The task is to find which of 10 crystals that contain sulfur has a bulk modulus of 134.5 GPa, within 1.0 GPa. The bulk modulus is calculated for one candidate at a time, with PET-OMat-S in UPET.

For each candidate, the mean nearest-neighbour distance is already known from previous calculations. The table collects these values.

| candidate | structure | mean nearest-neighbour distance (Å) |
|---|---|---|
| Zn3CdSe2S2 | Fmm2 | 2.43 |
| Mg3Hg3SeS5 | P3m1 | 2.52 |
| Cd4Te2SeS | R3m | 2.70 |
| ZnCd5Se3S3 | P3m1 | 2.56 |
| Sr3Ru2S7 | C2/m | 2.52 |
| BaCa2S3 | P-3m1 | 2.95 |
| La3LuS4 | Pm-3m | 2.89 |
| Mg3Cd3SeS5 | Cm | 2.51 |
| Nb2InCoS2 | Pm | 2.36 |
| Pb4TeSeS2 | Cmmm | 3.08 |

Among crystals that contain sulfur, a larger mean nearest-neighbour distance mostly goes with a lower bulk modulus. The search uses this to pick candidates. The search starts with Cd4Te2SeS. The result is 40.1 GPa. The result is too low. So the search turns to a smaller mean nearest-neighbour distance. The choice is Nb2InCoS2, at 2.36 Å. Its result is 134.1 GPa. The result matches the target of 134.5 GPa within the tolerance. The search ends with this crystal.